This search targets a volume per atom of 11.74 Å³, within 0.04 Å³, for NbWO4 (Cmmm). The variable is the biaxial strain in the (001) plane, and PBEsol calculations in the unnamed code supply each value. Only the settings 0, +1.5, +3 and +4.5 % enter the calculations, so the answer must come from among them.

We begin at 0 % and obtain 11.30 Å³.

The search now has a value that is too low. Because stretching a crystal usually gives it more volume, it turns to +1.5 %, and this run produces 11.52 Å³.

Drawing a straight line through the two latest results puts the target near +3.0 %. At +3 %, the closest setting on offer, the result is 11.76 Å³.

With this result inside the tolerance, the search concludes.